# Picking one of the crystals that contain lithium by its transverse speed of sound

Among 16 crystals that contain lithium, which one has a transverse speed of sound close to 0.9 km/s? We accept anything within 0.1 km/s. Each run is a MACE-MPA-0+D3(BJ) calculation in MACE. Earlier calculations already give the mean nearest-neighbour distance for each candidate. The table shows them.

\begin{tabular}{lrr}
\hline
candidate & structure & mean nearest-neighbour distance (Å) \\
\hline
LiInS2 & R-3m & 2.624 \\
LiAgS & Cmcm & 2.427 \\
BaLi2Ta2O7 & I4/mmm & 2.060 \\
KLiTa2O6 & Cmmm & 2.117 \\
CaLiSiHO4 & P2\_1 & 1.587 \\
LiHf2BiO6 & C2/m & 2.028 \\
NaLiN2O6 & R-3 & 1.471 \\
NaCa2LiSi2H2O8 & P1 & 1.613 \\
Li2AgI3 & Cmc2\_1 & 2.740 \\
SrLi2TaNbO7 & P4/mmm & 2.048 \\
Li2GeS3 & Cmc2\_1 & 2.260 \\
Li2SnS3 & Cmc2\_1 & 2.376 \\
LiSbSe2 & Cm & 2.674 \\
NaLiY2S4 & P-1 & 2.647 \\
Li4Sn2SO5 & Cm & 1.990 \\
Li8SnO6 & P6\_3cm & 1.950 \\
\hline
\end{tabular}

Earlier results for crystals that contain lithium show a trend. Those with a larger mean nearest-neighbour distance mostly have a lower transverse speed of sound. We use this to guide the choice. We calculate LiHf2BiO6 first and get 1.8 km/s. The result is too high, so the next mean nearest-neighbour distance should be larger. Li2SnS3 has 2.376 Å. It gives 2.3 km/s. That is a step back. Li2SnS3 moved away from the target, against the trend. So the mean nearest-neighbour distance alone does not decide it. Since the value exceeds the target, the next candidate should have a larger mean nearest-neighbour distance. I chose Li2AgI3 (2.740 Å) and obtained 0.9 km/s. That is close enough to the target. This crystal is the one, and it took three runs to find.